The question is at which pressure the volume per atom of Zr2HfO6 (P-3m1) reaches 10.644 Å³, within 0.020 Å³. It is answered by calculations with PBEsol in SIESTA 5.4.2. At settings other than 0, 2, 4 and 8 GPa, no runs could be done.

The search begins at 0 GPa, where the result is 10.810 Å³. It is known that pressure lowers the volume per atom. With the current value too high, the search therefore moves to 2 GPa, where the result is 10.727 Å³. By a linear estimate based on the last two runs, the target lies at about 4.0 GPa. The next run is therefore at 4 GPa, with the result 10.648 Å³. With this value the tolerance is met, and the search is complete.